This section describes a search among 9 films that contain tin for a surface energy of 0.267 J/m² (tolerance 0.030 J/m²). Candidates were calculated sequentially with PBE in Quantum ESPRESSO. The table below gives the mean nearest-neighbour distance of each candidate, taken from earlier calculations.

```
candidate          crystal structure    film  mean nearest-neighbour distance (Å)
ZnSnN2(11-20)                    R3m   3.4 Å                                 1.94
SnTe(001)                  rock salt  19.2 Å                                 3.02
Li2SnPb(110)                 Heusler   5.0 Å                                 2.95
SnS(110)                        Pnma   7.6 Å                                 2.60
CuAuSnBi(11-20)                 P3m1   4.4 Å                                 2.62
Sn5Sb(010)                        Cm  12.1 Å                                 3.04
Zr2NiPtSn2(11-20)                R3m   6.7 Å                                 2.63
CaSnO3(001)                     Pnma   5.6 Å                                 2.08
La2Au2SnAs(11-20)              P-6m2   9.4 Å                                 2.82
```

Among films that contain tin, a larger mean nearest-neighbour distance has in earlier results mostly gone with a lower surface energy. The selection of candidates was guided accordingly.

The first calculation, for CaSnO3(001), yields a surface energy of 1.014 J/m². This is too high, so a crystal with a larger mean nearest-neighbour distance was chosen next: Zr2NiPtSn2(11-20), with a mean nearest-neighbour distance of 2.63 Å. It gives 1.755 J/m². The result for Zr2NiPtSn2(11-20) moved away from the target, contrary to the rule of thumb, so the mean nearest-neighbour distance is evidently not the only factor. As the result exceeds the target, we turned to Sn5Sb(010), whose mean nearest-neighbour distance is larger (3.04 Å). The calculated value is 0.285 J/m². This crystal is therefore the one sought, and the search ends here.